Setting the exciton binding energy of BN (R3m) through the pressure

Take BN (R3m). We change its pressure until the exciton binding energy is 0.73 eV, within 0.01 eV. The calculations are HSE06+BSE, done in VASP. The geometries were fixed in advance. They had been relaxed with r2SCAN+rVV10. Nothing between the listed points is computed. The available settings are 0, 1.5, 3 and 4.5 GPa.

At 0 GPa, the first run gives 0.85 eV. With the extreme setting yielding an excessive value in the first run, the remaining candidates all lie on a single side. The subsequent calculation at 3 GPa returns 0.76 eV.

Use the last two points for a linear estimate. That gives about 4.0 GPa. The available setting nearest to it is 4.5 GPa, with 0.73 eV. This is close enough to 0.73 eV. We are done, after three runs.